This record follows a search through 13 gallium-doped crystals for a maximum gap near the Fermi level of 1.6 eV, within 0.2 eV. Each candidate is calculated in turn with r2SCAN, using VASP 6.6.1. The table below lists the change in volume per atom of each candidate, taken from earlier calculations.

| candidate | crystal structure | defect | change in volume (%) |
|---|---|---|---|
| BeO | P4_2/mnm | Ga-doped, cell of 32 atoms | 5.851 |
| Na2CdSiO4 | C222_1 | Ga-doped, cell of 32 atoms | 1.358 |
| YScInN3 | P3m1 | Ga-doped, cell of 24 atoms | -1.971 |
| GeC | P3m1 | Ga-doped, cell of 30 atoms | 0.325 |
| MgSiAs2 | I-42d | Ga-doped, cell of 32 atoms | 0.748 |
| SiGe | zinc blende | Ga-doped, cell of 32 atoms | 0.386 |
| MgHg3Te4 | I-42m | Ga-doped, cell of 32 atoms | -0.043 |
| Mg2TiGeO6 | R3 | Ga-doped, cell of 40 atoms | 0.728 |
| Al2InN3 | P3m1 | Ga-doped, cell of 36 atoms | 0.509 |
| SiCO4 | P2_1 | Ga-doped, cell of 24 atoms | 15.145 |
| HfSnO4 | Cmmm | Ga-doped, cell of 24 atoms | -1.724 |
| Si3Ge2 | C2/m | Ga-doped, cell of 30 atoms | 0.010 |
| Al3BAs4 | R3m | Ga-doped, cell of 32 atoms | -0.067 |

For gallium-doped crystals, earlier results suggest that a larger change in volume per atom usually comes with a larger maximum gap near the Fermi level, and the search follows this.

The first candidate is Ga-doped Al3BAs4, whose maximum gap near the Fermi level comes out at 0.6 eV. Since the value falls short of the target, Ga-doped Na2CdSiO4 was taken next because of its larger change in volume per atom of 1.358 %. The result is 2.8 eV. Drawing a straight line through the last two results, we expect the target near a change in volume per atom of 0.581 %. Ga-doped Al2InN3, with 0.509 %, is the nearest remaining candidate and gives 1.0 eV. Too low. Moving to a larger change in volume per atom, the search takes Ga-doped MgSiAs2, at 0.748 %, which returns 1.5 eV. The search therefore ends with this crystal.